Goal: a density of 2.5 g/cm³, within 0.2 g/cm³, among 10 crystals of space group Pm. Candidates are run singly with PET-MAD-S 1.6 in UPET 0.3.1. Mean atomic mass is already known for each candidate:

\begin{tabular}{lr}
\hline
candidate & mean atomic mass (u) \\
\hline
ZnHgSi2B4C2 & 38.9 \\
Zr2Si3GeN8 & 32.2 \\
AlIn5As4P2 & 80.2 \\
Hg6TeSe3S2 & 136.0 \\
Si5GeP8 & 32.9 \\
AlIn2BN4 & 40.4 \\
HfW2SnO10 & 58.9 \\
La2Br3Cl3 & 78.0 \\
InCuAg5Sn & 104.6 \\
Lu4AlGaIn4N10 & 69.8 \\
\hline
\end{tabular}

Earlier results for crystals of space group Pm show that those with a higher mean atomic mass mostly have a higher density. This guides the choice of the next candidate. Candidate one, La2Br3Cl3, yields 4.4 g/cm³. To bring the value down, HfW2SnO10 (mean atomic mass 58.9 u, so lower) is tried: 7.6 g/cm³. The result for HfW2SnO10 moved away from the target, against the rule of thumb. Mean atomic mass is not the only factor. Si5GeP8 follows, chosen for its lower mean atomic mass of 32.9 u. Result: 2.6 g/cm³. With this result inside the tolerance, this crystal is the answer. The search ends.